The aim is to find the biaxial strain in the (010) plane at which the volume per atom of Ge2SeS (Pmn2_1) reaches 22.60 Å³, to within 0.06 Å³. This is determined from calculations with rev-vdW-DF2 in VASP. Calculations are available only at -1.6, -0.8, 0, +0.8 and +1.6 %.

A first run at 0 % yields 22.30 Å³.

At this stage the result is too low. It is known that stretching a crystal usually gives it more volume, so the search moved to +0.8 %, which gave 22.57 Å³. As this is within the tolerance around the target, the search ends.